**Finding the biaxial strain in the (001) plane for a target volume per atom in TiAlPt2 (P4/mmm)**

For TiAlPt2 (P4/mmm), the biaxial strain in the (001) plane is varied until the volume per atom reaches 14.413 Å³, within 0.020 Å³. Each value comes from r2SCAN in the unnamed code. Only the settings -3, -2, -1 and 0 % are available for runs.

A first run at -1 % yields 14.662 Å³. The current result is too high, and stretching a crystal usually gives it more volume. The search therefore moves to -3 % and obtains 14.400 Å³.

This meets the target of 14.413 Å³ within tolerance, and the search ends after two runs in total. Exactly 14.413 Å³ would need about -2.90 %, interpolated from the runs.